# Transverse speed of sound among crystals that contain boron

For 9 crystals that contain boron, the transverse speed of sound is calculated successively with PET-OMAD-S in UPET until one is found with a value of 1.70 km/s, within 0.06 km/s.

Earlier calculations provide the volume per atom of each candidate, as listed in the following table.

| candidate | structure | volume per atom (Å³) |
|---|---|---|
| LiBS2 | I-42d | 14.48 |
| AlIn4BBi4P2 | C222 | 29.26 |
| TiB12C2 | R-3m | 7.64 |
| RuB2 | Fddd | 8.75 |
| InB3P4 | I-42m | 14.30 |
| B4Sb3As | P-43m | 16.71 |
| Ti3Ta3Si2B | P31m | 14.68 |
| AlB4Sb2As3 | Imm2 | 16.93 |
| ScZrBC2 | Cmcm | 11.53 |

Earlier results for crystals that contain boron show that those with a larger volume per atom mostly have a lower transverse speed of sound, and this tendency guides the choice of candidates. The initial candidate, Ti3Ta3Si2B, gives a value of 3.35 km/s. Since the value exceeds the target, the search turns to a crystal with a larger volume per atom, namely B4Sb3As (16.71 Å³). The result is 3.52 km/s. The result for B4Sb3As moved away from the target, contrary to the rule of thumb, which shows that the volume per atom does not determine the outcome alone. The search continues nonetheless. Since the value exceeds the target, the search turns to a crystal with a larger volume per atom, namely AlIn4BBi4P2 (29.26 Å³). The result is 1.70 km/s. This crystal is therefore the one sought, and the search concludes.